The task is to pick from 9 crystals that contain scandium one whose density of states near the Fermi level is 0.25 states/eV per atom, to within 0.04 states/eV per atom. I run PW91 calculations in VASP 6.6.1 for one candidate after another.

Here is the volume per atom of each candidate as known from earlier calculations.

| candidate | volume per atom (Å³) |
|---|---|
| ScB2 (P6/mmm) | 10.1 |
| ScAgC2 (P4/nmm) | 13.0 |
| ScPt (CsCl type) | 18.1 |
| ScNbFe2Mo2 (Imm2) | 15.4 |
| ScTe (NiAs type) | 25.8 |
| ScN (rock salt) | 11.5 |
| ScSe (NiAs type) | 20.8 |
| ScHgC2 (P4/nmm) | 16.8 |
| ScNb2 (P6_3/mmc) | 19.4 |

In earlier results for crystals that contain scandium, the density of states near the Fermi level is mostly higher when the volume per atom is larger. This tells me which candidate to try.

1. I start with ScNbFe2Mo2, whose density of states near the Fermi level comes out as 1.10 states/eV per atom.
2. To bring the value down I need a smaller volume per atom, so I calculate ScN (11.5 Å³) and find 0.02 states/eV per atom.
3. A straight line through the last two results puts the target at a volume per atom of about 12.3 Å³. Of the crystals left, ScAgC2 comes nearest (13.0 Å³), and it gives 0.22 states/eV per atom.

With this I have found the crystal for the target of 0.25 states/eV per atom after three runs.